The question is which of the 8 crystals of space group P3m1 that contain nitrogen reaches a shear modulus of 42 GPa within 2 GPa. Each candidate gets its own calculation with PET-MAD-S 1.6 in UPET 0.3.1.

For each candidate, the formation energy is already known from earlier calculations. The values follow.

```json
[
  {"candidate": "In6SbAs3N2", "formation energy (eV/atom)": -0.023},
  {"candidate": "LaAlInN3", "formation energy (eV/atom)": -0.713},
  {"candidate": "AlGa2As2N", "formation energy (eV/atom)": -0.358},
  {"candidate": "MgGeN2", "formation energy (eV/atom)": -0.545},
  {"candidate": "MgSnN2", "formation energy (eV/atom)": -0.408},
  {"candidate": "Hf2NbC2N", "formation energy (eV/atom)": -1.238},
  {"candidate": "MgSiN2", "formation energy (eV/atom)": -1.030},
  {"candidate": "ZrCdN2", "formation energy (eV/atom)": -0.948}
]
```

In crystals of space group P3m1 that contain nitrogen, formation energy and shear modulus mostly move in opposite directions, according to earlier results. So a higher formation energy points to a lower shear modulus. This guides the choice.

The search starts with MgGeN2, whose shear modulus is 84 GPa. The value is too high. So the next pick is In6SbAs3N2, whose formation energy is higher, at -0.023 eV/atom. It gives 25 GPa. The result lies below the target. Next is AlGa2As2N, with a lower formation energy of -0.358 eV/atom. It gives 43 GPa. This is the crystal sought. The search took three runs.